For SiC (R3m), the question is which pressure gives a density of 3.33 g/cm³ within 0.01 g/cm³. Each run is an LDA calculation in SIESTA 5.4.2. The entries for this crystal cover 0, 1.5, 3 and 6 GPa and no other settings.

Starting at 0 GPa, the run gives 3.25 g/cm³. The current result is too low, and pressure raises the density. The search therefore moves to 3 GPa. This gives 3.29 g/cm³. By linear estimate from the last two runs, the target lies near 6.0 GPa. The run at 6 GPa, the closest setting available, gives 3.33 g/cm³. This value is close enough to 3.33 g/cm³, so no further runs are needed. Total: three runs.